# Setting the mean nearest-neighbour distance of LuScSi2O7 (C2) by biaxial strain in the (001) plane

The goal is the biaxial strain in the (001) plane at which LuScSi2O7 (C2) has a mean nearest-neighbour distance of 1.731 Å, to within 0.001 Å. Each run uses PBEsol in VASP 6.6.1. Only -3, -1.5, 0, +1.5 and +3 % are open to calculation.

At 0 %, the result is 1.726 Å.

Current value: too low. Because stretching a crystal usually moves its atoms apart, we move to +1.5 %. Result: 1.731 Å.

The target is 1.731 Å, and this result lies within the tolerance. We stop here.